The question is at which biaxial strain in the (001) plane the maximum atomic spin moment of Mn3ZnN (Pm-3m) reaches 1.39 μB, within 0.01 μB, and PBEsol calculations in SIESTA are used to find it. Keep in mind that the available settings are limited to -3, -2, -1 and 0 %.

At -2 %, the first result is 1.35 μB. The result lies below the target, and a second run at 0 % is needed to see which way the value moves. It comes out at 1.28 μB. From a straight line through the last two runs, the target should be met at around -3.1 %. The closest setting is -3 %, and it gives 1.39 μB. This is close enough to the target of 1.39 μB, and the search ends after three runs.